The candidates are 12 crystals that contain zirconium. The goal is a shear modulus of 140 GPa, within 5 GPa. We calculate the shear modulus of one candidate after another, with PET-MAD-S 1.6 in UPET. Each candidate has a known volume per atom from earlier calculations. See the table.

| candidate | volume per atom (Å³) |
|---|---|
| ZrHf2SnS8 (C2/m) | 23.511 |
| Zr3Te2S (R32) | 22.230 |
| ZrWMo4N6 (P3m1) | 10.367 |
| Zr3Hf3TiN7 (I4mm) | 11.619 |
| ZrAlB4 (Pmmm) | 9.652 |
| ZrTiN (Pmn2_1) | 14.200 |
| ZrHfTa2Si2 (Fmm2) | 17.306 |
| ZrWO4 (Pc) | 11.052 |
| ZrHf3In6Au6 (I-42m) | 19.732 |
| Zr2CdHgS6 (R32) | 22.557 |
| ZrTiTa4Si12 (P2) | 14.517 |
| ZrHf6TiC2N6 (Pm) | 11.698 |

Earlier results for crystals that contain zirconium help here. In these, the shear modulus is mostly lower when the volume per atom is larger.

The first candidate is ZrWMo4N6. Its shear modulus comes out as 171 GPa. Above the target. The next candidate, ZrTiN, has a larger volume per atom of 14.200 Å³. It gives 110 GPa. Linear estimate for the volume per atom: about 12.315 Å³. Nearest remaining candidate: ZrHf6TiC2N6, with 11.698 Å³. Result: 149 GPa. Step back over the results. The rule and the values so far bound the volume per atom from 11.698 Å³ to 14.200 Å³. No untried candidate fits inside these bounds. Best value reached: 149 GPa, for ZrHf6TiC2N6. Runs made in total: three runs.